## Finding the biaxial strain in the (001) plane that gives Al4As3P (Pmm2) a chosen density

The aim is to find the biaxial strain in the (001) plane at which the density of Al4As3P (Pmm2) reaches 3.330 g/cm³, within 0.005 g/cm³. Calculations with r2SCAN+D3(BJ) in GPAW answer this. Only the settings 0, +1, +2 and +3 % are accessible in the calculations.

At 0 %, the result is 3.425 g/cm³. The value obtained so far was too high. It is known that stretching a crystal usually lowers its density. The next run therefore used +2 %, on the side this points to. It gave 3.361 g/cm³. The last two runs suggest, by a linear estimate, a setting of about +3.0 %. The closest available one is +3 %. It gives 3.331 g/cm³. With this result, the target of 3.330 g/cm³ is met within the tolerance. The search is complete.

All runs are collected in the following table. They appear in the order in which they were carried out.

| strain (%) | density (g/cm³) |
|---|---|
| 0 | 3.425 |
| 2 | 3.361 |
| 3 | 3.331 |